We want the biaxial strain in the (110) plane that brings the maximum zone-centre phonon frequency without LO shift of GaAs (zinc blende) to 248.95 cm⁻¹, with a tolerance of 0.80 cm⁻¹. To find it, we run calculations with PBE in VASP 6.6.1 at several settings. Keep in mind that results can be obtained for -1.5, -0.75, 0, +0.75 and +1.5 % only, so those are the settings we can check.

The first run, at 0 %, gives 252.30 cm⁻¹.
We are above the target and need a second point to find the direction. At +0.75 %, the result is 249.47 cm⁻¹.
This meets the target of 248.95 cm⁻¹ within the tolerance, which took two runs in all.